# Finding the strain along [100] under uniaxial stress that gives GaAlAs2 (P-4m2) a chosen volume per atom

At what strain along [100] under uniaxial stress does the volume per atom of GaAlAs2 (P-4m2) reach 22.22 Å³, within 0.01 Å³? We answer this with calculations using LDA in CP2K 2026.2. Only the following settings are available for runs: -1, -0.5, 0, +0.5 and +1 %.

A first calculation at 0 % yields 22.27 Å³. Because stretching a crystal usually gives it more volume, a result that is too high points toward −1 %. Running at −1 %, we obtain 22.15 Å³.

From a straight line through the last two points we estimate −0.42 %. The closest setting available is −0.5 %, giving 22.21 Å³. Since this is within the tolerance, the search is finished after three runs.

Here is the full list of runs from this exercise, kept in the order of calculation.

```
strain (%)  volume per atom (Å³)
0                          22.27
−1                         22.15
−0.5                       22.21
```